To find the share of S replaced by Se that brings the electron affinity of ZrHf2S6 (single layer) to 5.175 eV (within 0.007 eV), a series of r2SCAN calculations was run in VASP. Before these calculations, all structures were relaxed using PBEsol. Runs are available only at 0, 16.7, 58.3, 91.7 and 100 %.

Run 1 was made at 58.3 % and gave 5.110 eV.
Since the value is too low and the direction is not yet known, a second run was made at 16.7 %. It gives 5.138 eV.
The last step went the right way but not far enough, so 0 %, further on, is next. It gives 5.175 eV.
This lies within tolerance of the target of 5.175 eV, and the search ends after three runs.